This section describes a search for the biaxial strain in the (001) plane at which the calculated volume per atom of InCuAgIr (Pmmm) equals 15.55 Å³ within 0.02 Å³. All runs used vdW-DF-C09 as implemented in SIESTA. Runs are available at -2.25, -1.5, -0.75 and 0 % and at no other settings.

At 0 %, the calculated value is 15.65 Å³.

The value obtained so far is too high. Since stretching a crystal usually gives it more volume, the next run was made at -0.75 %, which gives 15.55 Å³. As this falls within the tolerance, the search stops, having taken two runs in total.